The search covers 15 films that contain carbon, with the aim of finding an electron affinity of 3.83 eV (tolerance 0.10 eV). Candidates were calculated one after another with PBEsol in GPAW.

Earlier calculations give the following values of the band gap for the candidates.

```
candidate         crystal structure             film  band gap (eV)
VGaC2(11-20)                    R3m            9.8 Å            0.6
SiC(11-20)                 wurtzite  9.2 Å, H-capped            2.7
Si2Ge3C(11-20)                 P3m1            7.4 Å            0.0
VAlC2(11-20)                    R3m            6.5 Å            0.6
Y2H2C(11-20)                  P-3m1            3.6 Å            0.8
Si3Ge2C(100)                  I-4m2  5.5 Å, H-capped            0.5
HfC(110)                zinc blende            7.1 Å            0.3
Cs4CuRhC4(11-20)              P-3m1            5.6 Å            0.6
Ge2SnC3(010)                   Imm2  5.0 Å, H-capped            2.5
GeSn2C(100)                  Pmn2_1            3.9 Å            0.8
NbSiC2(10-10)                P6_3mc            5.5 Å            0.2
SnGeSiC(11-20)                 P3m1            7.4 Å            0.3
Si4GeC(010)                      Cm            3.6 Å            0.8
WSiC2(11-20)                   P3m1            7.7 Å            0.0
Al2CS(11-20)                    R3m            5.2 Å            0.0
```

Within films that contain carbon, earlier results link a larger band gap to a smaller electron affinity in most cases. The candidates were chosen on this basis.

The search starts with VGaC2(11-20), which gives 3.94 eV.

Since the value exceeds the target, GeSn2C(100) was taken next because of its larger band gap of 0.8 eV. The result is 3.89 eV.

With 3.89 eV, GeSn2C(100) satisfies the target of 3.83 eV. In total, two runs were made.